The band gap of crystals of space group Pmm2: locating a crystal with a wanted value

Here it is shown how one of 12 crystals of space group Pmm2 can be found with a band gap within 0.1 eV of 3.4 eV. Each calculation is made with HSE06@PBE in GPAW 26.7.0 and covers a single candidate. The crystal structures used here had been relaxed beforehand with a different method, PBE. Each candidate has a known mean atomic mass, and these values are listed in the following table.

| candidate | mean atomic mass (u) |
|---|---|
| Zn2Hg2SeS3 | 88 |
| AlIn3As2P2 | 73 |
| Al2Ga2AsP3 | 45 |
| MgCd2SnO4 | 54 |
| SrCaZr2O6 | 41 |
| Zn3CdTeS3 | 67 |
| AlGaIn2P4 | 56 |
| CdHgPCl | 95 |
| MgZn2S3 | 42 |
| CaCdAsBr | 77 |
| MgZn2Se3 | 65 |
| MgZn2Te3 | 90 |

Among crystals of space group Pmm2, a higher mean atomic mass has mostly been found together with a smaller band gap in earlier results. The search is guided by this rule. A value of 1.2 eV is obtained for Zn2Hg2SeS3, the first candidate. A lower mean atomic mass should bring the value up, so MgCd2SnO4 is chosen, with 54 u. Its result is 1.5 eV. This result is too low, so a crystal with a lower mean atomic mass is chosen next: SrCaZr2O6, whose mean atomic mass is 41 u. It gives 5.3 eV. The next candidate is chosen with a straight line through the last two results, which meets the target at a mean atomic mass of about 48 u. This is closest to Al2Ga2AsP3 (45 u), which gives 2.1 eV. If a straight line is drawn through the last two results, the target is expected at a mean atomic mass of about 43 u. The closest candidate left is MgZn2S3 (42 u), for which 3.4 eV is obtained. Since the result is close enough to the target, 3.4 eV, this crystal is taken as the answer.